Which biaxial strain in the (001) plane gives KLaSn2O6 (I-42m) a density of 6.23 g/cm³, within 0.02 g/cm³? Runs with r2SCAN in VASP 6.6.1 are carried out until this is settled. Each run must use one of the following settings: -2, -1, 0, +1 and +2 %.

At 0 %, the calculation yields 6.39 g/cm³. The value obtained so far is too high. Since stretching a crystal usually lowers its density, the next run uses +2 %, which gives 6.23 g/cm³. With this value the target of 6.23 g/cm³ is met within the tolerance, and the search is finished.